## Dependence of the density of TiS (NiAs type) on strain along [11-20] under uniaxial stress

Calculations with PBEsol, performed in VASP 6.6.1, are used to determine the strain along [11-20] under uniaxial stress at which TiS (NiAs type) attains a density of 4.62 g/cm³, within 0.01 g/cm³. The setting can take only the values -1.5, 0, +1.5 and +3 %, and no others are available for calculation.

The first run, at 0 %, gives 4.65 g/cm³.

At this stage the result was too high. It is known that stretching a crystal usually lowers its density. Accordingly, the search moved to +1.5 %, where the calculated value was 4.62 g/cm³.

This result lies within the tolerance, and the search ended.